**Finding the biaxial strain in the (001) plane that gives Sr6ZnRu2O12 (C2/m) a target volume per atom**

Which biaxial strain in the (001) plane brings the volume per atom of Sr6ZnRu2O12 (C2/m) to 13.21 Å³, within 0.04 Å³? Calculations with PBEsol in VASP can answer this. It should be said that the calculations are restricted to -2.4, -1.2, 0, +1.2 and +2.4 %.

At 0 %, the calculation gives 13.52 Å³.

Because stretching a crystal usually gives it more volume, and the current value is too high, the appropriate next step is -1.2 %. The run there gives 13.33 Å³.

Drawing a straight line through the two most recent points puts the target near -2.0 %, so the next run is at -2.4 %, the closest setting available, and it yields 13.14 Å³.

This concludes the search without success. The results for -2.4 % and -1.2 % lie on either side of the target of 13.21 Å³, and no setting exists between them, but both miss the tolerance. Closest is -2.4 %, which gives 13.14 Å³. Linear interpolation puts the target at approximately -2.0 %.